**Locating the pressure that sets the density of ZnW6SiSe6 (P-6)**

We sought the pressure at which the density of ZnW6SiSe6 (P-6) reaches 11.1 g/cm³, within 0.1 g/cm³, using GFN1-xTB calculations in tblite. Runs can be performed at 0, 3, 6 and 9 GPa, and at no other setting.

A first calculation at 0 GPa yielded 9.9 g/cm³.

So far the result is too low. It is known that pressure raises the density. The search therefore moves to 6 GPa. There the value is 11.1 g/cm³.

This lies within the tolerance of the target value. No further runs are needed.